Among 8 films with (110) faces, one with an ionisation energy of 5.460 eV, within 0.070 eV, was sought. Each candidate was calculated in turn with r2SCAN+D3(BJ) in VASP 6.6.1. Before these calculations, all structures were relaxed with r2SCAN.

The band gap of each candidate was known from earlier calculations and is listed below.

| candidate | crystal structure | film | band gap (eV) |
|---|---|---|---|
| NaH(110) | rock salt | 10.2 Å | 3.5 |
| AlAs(110) | zinc blende | 10.0 Å | 1.2 |
| Mg2Si(110) | antifluorite | 9.0 Å | 0.8 |
| InAs(110) | zinc blende | 10.8 Å | 0.9 |
| BaO2(110) | I4/mmm | 16.0 Å | 2.7 |
| Na3BrCl2(110) | I4/mmm | 5.7 Å | 5.7 |
| CsKF2(110) | P4/mmm | 5.7 Å | 5.1 |
| CsTlICl(110) | P4mm | 6.8 Å | 3.9 |

Candidates were chosen using a trend seen in earlier results for films with (110) faces, where a larger band gap mostly came with a higher ionisation energy.

BaO2(110) was taken as the first candidate. Its ionisation energy was 3.342 eV.

Since the value was too low, Na3BrCl2(110) was calculated next, as its band gap of 5.7 eV was larger. The result was 7.001 eV.

A linear estimate from the last two results placed the target near a band gap of 4.4 eV. The closest remaining candidate was CsTlICl(110), at 3.9 eV, which gave 5.189 eV.

The result was below the target, and the next candidate was chosen with a larger band gap. This was CsKF2(110) (5.1 eV), which gave 5.452 eV.

This crystal satisfied the target within the tolerance, and no further candidates were checked.